Biaxial strain in the (001) plane needed to reach a target mean nearest-neighbour distance in Ag3Sb (Pmm2)

For Ag3Sb (Pmm2), the question is which biaxial strain in the (001) plane gives a mean nearest-neighbour distance of 2.930 Å, within 0.001 Å. Calculations with r2SCAN, run in VASP, are used to answer it. Keep in mind that runs exist only for 0, +0.5, +1 and +1.5 %, so the answer must be one of these settings.

The first run, at 0 %, gives 2.918 Å. Because stretching a crystal usually moves its atoms apart, a result that is too low tells us which side to search on. The next run uses +0.5 % and gives 2.922 Å.

The last two results, joined by a straight line, reach the target at about +1.50 %. Taking the nearest available setting, +1.5 %, gives 2.932 Å. The results at +0.5 % and +1.5 % bracket the target. A run at +1 %, in between, gives 2.927 Å. For this case no setting is good enough. The target of 2.930 Å lies between the results for +1 % and +1.5 %, neighbours in the list of settings, and both miss it by more than the tolerance. +1.5 % comes closest, at 2.932 Å, and a straight line through the two results meets the target at about +1.30 %.